FeCoNi (Imm2): strain along [100] under uniaxial stress required for a given transverse strain

Calculations with PBEsol in VASP are used to find the strain along [100] under uniaxial stress at which the transverse strain of FeCoNi (Imm2) equals 0.603 % to within 0.060 %. Runs can only be made at the following settings: -2, -1, +1 and +2 %.

Starting at +2 %, the result is -0.646 %. The result so far is too low, and a crystal that is stretched in one direction usually shrinks across it. On that basis the search continues with -1 %, which returns 0.305 %. By a linear estimate the target lies at about -1.9 %. The nearest setting, -2 %, is run next and gives 0.594 %. This is within tolerance of the target, and the search ends.